**The biaxial strain in the (001) plane that gives VNiPt (Pmmm) a chosen volume per atom**

Runs with PBEsol in the unnamed code determine the biaxial strain in the (001) plane at which VNiPt (Pmmm) has a volume per atom of 12.89 Å³, within 0.05 Å³. Only the settings -3, -1.5, 0, +1.5 and +3 % are available for this search.

The initial setting is 0 %, and the result is 12.67 Å³. The value so far is too low. Since stretching a crystal usually gives it more volume, the search moves to +3 %, which gives 13.18 Å³. A straight line through the two latest results meets the target near +1.3 %. The closest available setting is +1.5 %, which gives 12.92 Å³. The value falls within the tolerance of the target, which ends the search.